Which of 10 crystals that contain lithium comes to a shear modulus of 53.0 GPa, within 2.0 GPa, was determined through successive MACE-MPA-0 calculations in MACE 0.3.16, one candidate per run. The mean nearest-neighbour distance of each candidate is known from earlier calculations and is listed in the following table.

```
candidate      structure  mean nearest-neighbour distance (Å)
LiCo6B4            P-6m2                                 2.10
Li12IBr2Cl9         C2/m                                 2.59
LiCo2Sn          Heusler                                 2.58
Na7LiB4O10            P1                                 1.71
LiInTe2            Fd-3m                                 3.02
Li4TaNb2BiO12         R3                                 1.98
Li5HfAs2N         P4/mmm                                 2.24
LiInSe            P4/mmm                                 2.71
Li2TiWO6              R3                                 1.91
LiGaPb2O6          P-31m                                 2.09
```

For crystals that contain lithium, earlier calculations indicate that the shear modulus is mostly lower where the mean nearest-neighbour distance is larger. The search made use of this.

The first candidate is Li12IBr2Cl9, whose shear modulus comes out as 17.2 GPa. Since the value falls short of the target, the next candidate is LiGaPb2O6, whose mean nearest-neighbour distance is smaller at 2.09 Å. Its result is 54.5 GPa. Its result meets the target of 53.0 GPa within the tolerance, which identifies it as the crystal sought.